**Dependence of the band gap of Hf2CN4 (P-3m1) on the biaxial strain in the (0001) plane**

At what biaxial strain in the (0001) plane does the band gap of Hf2CN4 (P-3m1) come to 2.71 eV, within 0.01 eV? To find out, calculations were run with SCAN+rVV10 in VASP. Calculations are available only at the settings 0, +1, +2 and +3 %.

The search begins at 0 %, where the result is 2.80 eV. First run: extreme setting, value too high. Only the settings on one side remain, so +1 % comes next. Result: 2.77 eV. A linear estimate from the last two results places the target near +3.0 %. The closest setting that can be used is +3 %, and it yields 2.71 eV. The result falls within the tolerance, which ends the search after three runs.